## Searching crystals of space group P3m1 that contain lead for a target maximum zone-centre phonon frequency without LO shift

Here I try to find, out of 12 crystals of space group P3m1 that contain lead, one whose maximum zone-centre phonon frequency without LO shift is 483 cm⁻¹ within 10 cm⁻¹. Each candidate is calculated separately with PET-MAD-S 1.6 in UPET.

For all candidates, the mean atomic mass is known in advance:

| candidate | mean atomic mass (u) |
|---|---|
| PdPtPbSb | 157.62 |
| Si6GePb | 56.04 |
| GeSnPb2C2 | 104.96 |
| SiPbP2 | 74.31 |
| Ge3Pb | 106.27 |
| Cd3PbSeS3 | 89.95 |
| Pb2SbCl | 142.90 |
| HgPb5Te3S3 | 142.96 |
| Hg3Pb3Te4Se2 | 157.64 |
| ZnPbS2 | 84.17 |
| HgPb2SeS2 | 126.35 |
| Zn3Pb3Te5Se | 127.89 |

For crystals of space group P3m1 that contain lead, a higher mean atomic mass has mostly gone with a lower maximum zone-centre phonon frequency without LO shift in earlier results, and this guided my choice.

Pb2SbCl comes first, and its maximum zone-centre phonon frequency without LO shift is 140 cm⁻¹. That is too low, so I take a crystal with a lower mean atomic mass next: Si6GePb, with 56.04 u. It gives 482 cm⁻¹. This is the crystal I was looking for.